The target is a minimum direct gap of 0.30 eV, within 0.06 eV, and the candidates are 11 crystals of space group Cm. Calculations with LDA in GPAW are run for one candidate after another. Before these calculations, the structures had been relaxed with a different method, r2SCAN. The candidates are listed below together with their mean atomic mass, which does not need to be calculated.

| candidate | mean atomic mass (u) |
|---|---|
| Ge2Bi2Te5 | 133.47 |
| B6P5N | 19.48 |
| YSc4GaN6 | 35.21 |
| Ge2Bi2Se5 | 106.45 |
| HfCu2HgSeS3 | 85.17 |
| HfAlGaMoO8 | 41.59 |
| Al3In2As4P | 64.12 |
| In4TeSe2S | 97.11 |
| Sn4Se5S3 | 80.49 |
| Ge2Bi2S5 | 80.39 |
| Ga4N3F3 | 37.79 |

The choice of candidates is guided by earlier results for crystals of space group Cm: there, a higher mean atomic mass mostly comes with a smaller minimum direct gap. For the first candidate, HfAlGaMoO8, the calculation gives 1.87 eV. The last result exceeds the target, so Ge2Bi2Se5 is calculated next, with a higher mean atomic mass of 106.45 u. It gives 0.44 eV. Because the value is too high, the search turns to Ge2Bi2Te5, which has a higher mean atomic mass (133.47 u). The calculation gives 0.34 eV. This crystal is the one that was looked for, so the search ends here.